For ZnCO3 (R-3c), where does the volume per atom hit 9.79 Å³, to within 0.01 Å³, as we vary the biaxial strain in the (0001) plane? We find out with MACE-MPA-0 in MACE. Now, runs can be done at -0.8, 0, +0.8 and +1.6 %, but not at any other setting.

Our opening run at 0 % yields 9.87 Å³.

What we have so far is too high. Physics helps here: stretching a crystal usually gives it more volume. Following that, the next setting is -0.8 %, and it gives 9.79 Å³. That result is within the tolerance, and the search ends.